## Finding a crystal with a specified elastic constant C11 among crystals that contain tin

Among 14 crystals that contain tin, we seek one with an elastic constant C11 of 200.2 GPa within 10.0 GPa. The calculations use PET-OMat-S as implemented in UPET, one candidate at a time.

The following table lists the volume per atom of every candidate from earlier calculations.

```
candidate	structure	volume per atom (Å³)
LaRu3Sn2	P6/mmm	20.316
Co3Cu3Sn2	R-3m	13.744
SrSnO3	cubic perovskite	13.908
AuSnTeSe	R3m	25.663
AgAu4PdSn2	R3m	19.107
AlSn3N	Pm-3m	21.754
YPtSn	half-Heusler	24.583
CuRh2Sn	Heusler	14.980
Si4SnC5	R3m	11.605
Cr3Fe3Sn2	P-6m2	14.038
Co6GeSnC2	P4/mmm	10.896
ZrCo6Ge5Sn	P-6m2	13.766
CdSnAs2	I-42d	29.604
Sc2Al2Sn	P4/mbm	20.837
```

Earlier results for crystals that contain tin show that a larger volume per atom mostly goes with a lower elastic constant C11. This trend guides the choice of candidates.

We start with AlSn3N, which gives 55.0 GPa. This falls short of the target. The next candidate has a smaller volume per atom. We choose Co3Cu3Sn2, with 13.744 Å³, which yields 183.9 GPa. The result is too low. We therefore pick a crystal with a smaller volume per atom: Si4SnC5, at 11.605 Å³. It gives 387.7 GPa. A total of three runs did not yield the wanted crystal. The search rule, together with these results, points to a volume per atom between 11.605 Å³ and 13.744 Å³. None of the untried candidates has a volume per atom within these bounds. The result closest to the target was that of Co3Cu3Sn2, at 183.9 GPa.